Pressure as a handle on the lattice parameter a of CuBiSeO (P4/nmm)

The task is to find the pressure that brings the lattice parameter a of CuBiSeO (P4/nmm) to 3.914 Å, within 0.006 Å, using PBE in VASP 6.6.1. Before guessing, remember that the setting can only be 0, 4, 8 and 16 GPa, because those are the runs we are able to do.

First we try 0 GPa, which gives 3.955 Å.

Here is the reasoning. The value is too high, and pressure usually shortens the lattice parameters. Following that, we pick 8 GPa and get 3.882 Å.

Drawing a straight line through these two points, the target falls at roughly 4.5 GPa. We go to 4 GPa, the closest setting we can use, and get 3.913 Å.

That is within the tolerance, so we stop.

To keep track, the table below lists every run in the order we made them.

```
pressure (GPa),a (Å)
0,3.955
8,3.882
4,3.913
```